The target was a minimum direct gap of 1.61 eV, within 0.01 eV, for ZnGeN2 (Pna2_1), to be reached by choosing the biaxial strain in the (001) plane. The calculations were done with PBEsol in GPAW 26.7.0. Relaxed structures were taken from prior PBE calculations. Runs were possible only at -2, -1, 0, +1 and +2 %.

The search began at 0 %, which gave 1.66 eV. Since the result was too high and a single run did not show the direction, -2 % was tried next. The value there was 1.72 eV. A straight line through the last two runs reached the target at about +1.7 %. The nearest available setting was +2 %, which gave 1.50 eV. With the target between the values at 0 % and +2 %, the next setting was +1 %, which gave 1.61 eV. This met the target within the tolerance. In all, four runs were made.